Among 11 crystals of four elements, the task is to find a crystal whose elastic constant C11 is 256 GPa to within 9 GPa. The elastic constant C11 is calculated with SevenNet-l3i5+D3(BJ), in SevenNet, candidate by candidate. The formation energy of each candidate, from earlier calculations, is listed below.

| candidate | formation energy (eV/atom) |
|---|---|
| Ba2SrNb2O8 (R-3m) | -2.8621 |
| Mg4Cd3Se3S4 (R3m) | -1.0423 |
| ScGa2InO6 (R3) | -2.2428 |
| TiSnSe2S2 (P3m1) | -0.8230 |
| LuAlGa2S6 (R3) | -1.1230 |
| LaScNb2O8 (I-4) | -3.0280 |
| La2YScO6 (R3) | -3.5616 |
| ScAlGa2O6 (R3) | -2.5965 |
| Na2TaNbO6 (R3) | -2.5759 |
| ZnAlTlO4 (R3m) | -1.7291 |
| AlIn3Sb2P2 (R3m) | -0.0875 |

Earlier results for crystals of four elements show that those with a higher formation energy mostly have a lower elastic constant C11, which guides the choice.

The first candidate is AlIn3Sb2P2, with an elastic constant C11 of 79 GPa. Below target. Next is ZnAlTlO4, whose formation energy is lower, at -1.7291 eV/atom. It returns 203 GPa. A straight line through the last two results puts the target at a formation energy of about -2.4308 eV/atom. Of those left, Na2TaNbO6 comes nearest (-2.5759 eV/atom) and gives 216 GPa. As the value is below the target, Ba2SrNb2O8 is chosen next for its lower formation energy of -2.8621 eV/atom. It yields 93 GPa. Ba2SrNb2O8 runs against the expected trend and moves away from the target. Other factors besides the formation energy play a part. The search continues. As the value is below the target, La2YScO6 is chosen next for its lower formation energy of -3.5616 eV/atom. It yields 253 GPa. The search ends with this crystal, which meets the target after five runs.